A wanted minimum direct gap among crystals that contain magnesium

Here 16 crystals that contain magnesium are searched for a minimum direct gap of 6.157 eV, within 0.300 eV. GLLB-SC runs in GPAW 26.7.0 take them one after another. Before these calculations, all structures had been relaxed with PBEsol.

Known in advance, the mean atomic mass of each candidate is listed below:

| candidate | mean atomic mass (u) |
|---|---|
| MgZn3S4 (Pm) | 44 |
| Mg2HgTe2Se (Imm2) | 97 |
| Mg2Zn2Se3S (P3m1) | 56 |
| MgCdSe2 (R-3m) | 74 |
| MgHg2PbS4 (P3m1) | 95 |
| MgCO3 (R-3c) | 17 |
| MgSnO3 (R32) | 38 |
| MgZnSe2 (R3m) | 62 |
| BaMg2As2 (P-3m1) | 67 |
| Mg2Cd4SeS5 (P3m1) | 61 |
| MgGeO3 (R-3) | 29 |
| MgGa2O4 (spinel) | 33 |
| MgSO4 (I-4) | 20 |
| MgCdSeS (P3m1) | 62 |
| Mg3Cd3TeS5 (P3m1) | 58 |
| MgTiBi2O6 (R-3) | 59 |

For crystals that contain magnesium, a higher mean atomic mass has mostly come with a smaller minimum direct gap in earlier results, and the choice uses this. A first run on Mg3Cd3TeS5 returns a minimum direct gap of 1.026 eV. To bring the value up, the next candidate has a lower mean atomic mass: MgSO4 (20 u). It returns 10.639 eV. The last two points suggest, on a straight line, a mean atomic mass of about 38 u. With 38 u, MgSnO3 is the closest remaining choice, giving 4.821 eV. Joining the last two results by a straight line points to a mean atomic mass of roughly 34 u. MgGa2O4 lies nearest with 33 u and yields 6.098 eV. Done in four runs: this crystal is the one that was looked for.